Work function among films with (11-20) faces that contain carbon

We seek, among 12 films with (11-20) faces that contain carbon, a crystal whose work function is 3.426 eV to within 0.070 eV. Each candidate is calculated in turn using PBE in GPAW.

From earlier calculations, the candidates have the following mean nearest-neighbour distance:

<table>
<tr><th>candidate</th><th>crystal structure</th><th>film</th><th>mean nearest-neighbour distance (Å)</th></tr>
<tr><td>Ba2ScAsC(11-20)</td><td>P-6m2</td><td>6.3 Å</td><td>2.73</td></tr>
<tr><td>HfNbC2(11-20)</td><td>R-3m</td><td>6.4 Å</td><td>2.11</td></tr>
<tr><td>TaNbC2(11-20)</td><td>P-6m2</td><td>4.6 Å</td><td>2.11</td></tr>
<tr><td>Y2C(11-20)</td><td>–</td><td>7 Å, Y at the surface</td><td>2.29</td></tr>
<tr><td>ZrNbC2(11-20)</td><td>R-3m</td><td>8.1 Å</td><td>2.18</td></tr>
<tr><td>WSiC2(11-20)</td><td>R3m</td><td>4.7 Å</td><td>1.88</td></tr>
<tr><td>SiSnC2(11-20)</td><td>P3m1</td><td>5.0 Å</td><td>1.92</td></tr>
<tr><td>WMoC(11-20)</td><td>R3m</td><td>4.5 Å</td><td>2.02</td></tr>
<tr><td>Ta5Nb5Si3C2(11-20)</td><td>–</td><td>8 Å, C at the surface</td><td>2.26</td></tr>
<tr><td>BaHfCCl(11-20)</td><td>R3m</td><td>3.6 Å</td><td>2.38</td></tr>
<tr><td>MoC(11-20)</td><td>WC type</td><td>5.8 Å</td><td>2.09</td></tr>
<tr><td>Nb2C(11-20)</td><td>CdI2 type</td><td>4.7 Å</td><td>2.10</td></tr>
</table>

The choice is guided by a trend seen in earlier results for films with (11-20) faces that contain carbon: a larger mean nearest-neighbour distance mostly comes with a smaller work function.

For WSiC2(11-20), the first candidate, the calculation gives 4.596 eV.

The result exceeds the target. We therefore choose ZrNbC2(11-20), whose mean nearest-neighbour distance is larger (2.18 Å), and obtain 3.480 eV.

At 3.480 eV, ZrNbC2(11-20) fulfils the condition, and the search is complete after two runs.